The task is to determine the share of Al replaced by Ga that brings the formation energy of MgAl2O4 (R3m) to -2.7588 eV/atom within 0.0400 eV/atom. All runs use PBEsol in the unnamed code. Runs are available only at the following settings: 0, 25, 50, 75 and 100 %.

A first calculation at 100 % returns -2.1942 eV/atom. The first run used an end setting of the range and the result was too high. Only settings on one side remain. The next run uses 75 %, which gives -2.3988 eV/atom. The last two runs, joined by a straight line, give an estimate of about 31 %. The next run is at 25 %, the nearest setting available, and gives -2.7794 eV/atom. The result meets the target of -2.7588 eV/atom within tolerance. The search ends after three runs.

The runs are summarized below in the sequence in which they were carried out.

\begin{tabular}{lr}
\hline
share replaced (\%) & formation energy (eV/atom) \\
\hline
100 & -2.1942 \\
75 & -2.3988 \\
25 & -2.7794 \\
\hline
\end{tabular}